# Selection among crystals that contain oxygen by minimum direct gap

Problem: from 17 crystals that contain oxygen, find a crystal with a minimum direct gap of 2.277 eV (tolerance 0.200 eV). The minimum direct gap is computed with G0W0@PBE in VASP for one candidate at a time. Before these calculations, the structures had been relaxed with a different method, PBE. The mean atomic mass of each candidate is already known and listed below.

| candidate | structure | mean atomic mass (u) |
|---|---|---|
| SnO2 | P4_2/mnm | 50.2 |
| Li2H2SO | Pm | 10.7 |
| AlAgO2 | P6_3/mmc | 41.7 |
| KNbO3 | P4mm | 36.0 |
| YNbO4 | P-4m2 | 41.0 |
| Li6BrClO2 | P4/mmm | 18.9 |
| Sr2SeO | R-3m | 67.6 |
| TiWBi2O8 | C2 | 64.8 |
| ZrGeO4 | P-4m2 | 38.0 |
| Y3ScO6 | R3 | 40.8 |
| WO3 | P4/nmm | 58.0 |
| HfSiN2O | P2_1 | 50.1 |
| SiO2 | Fd-3m | 20.0 |
| SnO2 | P3_221 | 50.2 |
| LaScAl2O6 | P-3m1 | 33.4 |
| LaScAl2O6 | R32 | 33.4 |
| Mg2ZnCdO4 | Pm | 36.3 |

For crystals that contain oxygen, earlier results suggest that a higher mean atomic mass usually comes with a smaller minimum direct gap, so the choice follows that trend. We start with Li2H2SO, which gives 5.759 eV. Since the value exceeds the target, we turn to a crystal with a higher mean atomic mass, ZrGeO4 (38.0 u). Its result is 2.047 eV. The last two points, taken on a straight line, give about 36.3 u as the mean atomic mass for the target. The nearest remaining crystal is Mg2ZnCdO4, at 36.3 u, and it yields 2.410 eV. This crystal is the one sought, and the search ends.